Target: a maximum zone-centre phonon frequency without LO shift of 419.2 cm⁻¹ (tolerance 0.4 cm⁻¹) for LiFeP (P4/nmm), adjusted through the strain along [001] under uniaxial stress. Method: r2SCAN, the unnamed code. Within this data set, the setting takes the values -3, -1.5, 0, +1.5 and +3 % only.

Starting at −1.5 %, the calculation gives 422.6 cm⁻¹. Since the result exceeds the target and one run does not indicate the direction, a second calculation was made at 0 %. It yields 420.8 cm⁻¹.

The last two results, connected by a straight line, meet the target at about +1.3 %. At +1.5 %, the closest available setting, the result is 419.4 cm⁻¹. This meets the target within the tolerance, so the search terminates.